The question is which of 13 crystals of space group Pm that contain nitrogen has an estimated Vickers hardness of 26 GPa, to within 1 GPa. The estimated Vickers hardness is calculated for one candidate at a time with the unnamed code at the PBEsol level. Previous calculations provide the mean nearest-neighbour distance for all of the candidates. These values are given below.

```
candidate    mean nearest-neighbour distance (Å)
SiGe3Sn2N8                                 1.838
SiGeSn4N8                                  1.893
Ge5SnN8                                    1.851
Al2GaB5N8                                  1.617
AlGa5As3P2N                                2.253
Ga3AlN4                                    1.919
Ge2SnN4                                    1.867
SiGeSnN4                                   1.820
Si3Ge2SnN8                                 1.783
Si2Ge3SnN8                                 1.799
Al5B3N8                                    1.688
Si2SnN4                                    1.797
GaIn3N4                                    2.049
```

Among crystals of space group Pm that contain nitrogen, a larger mean nearest-neighbour distance has generally gone together with a lower estimated Vickers hardness in earlier results. The search makes use of this. Starting with Ga3AlN4, one obtains an estimated Vickers hardness of 17 GPa. The next candidate, Al5B3N8, has a smaller mean nearest-neighbour distance, namely 1.688 Å, since the last result was too low. Its value is 20 GPa. This is too low, so a crystal with a smaller mean nearest-neighbour distance is taken next: Al2GaB5N8, whose mean nearest-neighbour distance is 1.617 Å. It gives 26 GPa. This is the crystal that was sought, and the search ends after three runs.